## Finding the biaxial strain in the (100) plane that sets the density of Zr2TiSnS8 (C2/m)

This search determines the biaxial strain in the (100) plane that brings the density of Zr2TiSnS8 (C2/m) to 3.585 g/cm³ (tolerance 0.004 g/cm³). Each run is a PET-MAD-S 1.6 calculation in UPET. Runs are available only at 0, +0.8, +1.6 and +2.4 %.

At 0 %, the starting point, the result is 3.647 g/cm³. The result so far is too high. Since stretching a crystal usually lowers its density, the next run uses +0.8 %, which gives 3.616 g/cm³. The last two results, joined by a straight line, point to about +1.60 %. We run the nearest available setting, +1.6 %, and obtain 3.587 g/cm³. The search is complete after three runs, since this value is within the tolerance.